This section searches for the pressure that gives ZnSe (zinc blende) a lattice parameter a of 5.618 Å, within 0.006 Å, using PET-OMat-S in UPET 0.3.1. In this workflow the setting can take the values 0, 1, 2 and 4 GPa and nothing in between.

A first run at 0 GPa yields 5.740 Å.

The current value is too high. Since pressure usually shortens the lattice parameters, the next setting has to lie on the side that corrects this, which is 2 GPa. It gives 5.676 Å.

The linear estimate from the last two runs is about 3.8 GPa, so the next run is at 4 GPa, the nearest available setting. It gives 5.622 Å.

This meets the target within the tolerance, and the search is complete after three runs.

The table below lists every run described above, in the order in which it was made.

```
pressure (GPa)  a (Å)
0               5.740
2               5.676
4               5.622
```